**Strain along [0001] under uniaxial stress and the uniaxial stress of Zn3GaInO6 (R3m)**

This part of the data set records a search for the strain along [0001] under uniaxial stress that brings the uniaxial stress of Zn3GaInO6 (R3m) to 5.034 GPa, to within 0.500 GPa, using calculations with PBE in VASP. Calculations in this data set can be run only at -3, -1.5, +1.5 and +3 %, and no intermediate settings are available.

Starting at +1.5 %, the value obtained is 2.575 GPa. The value so far was too low, and since more stretching needs more tensile stress, the search moved to +3 %, which gave 5.165 GPa. That result lies close enough to the target of 5.034 GPa, and no further runs were needed. An interpolation between the runs places the setting for exactly 5.034 GPa at about +2.92 %.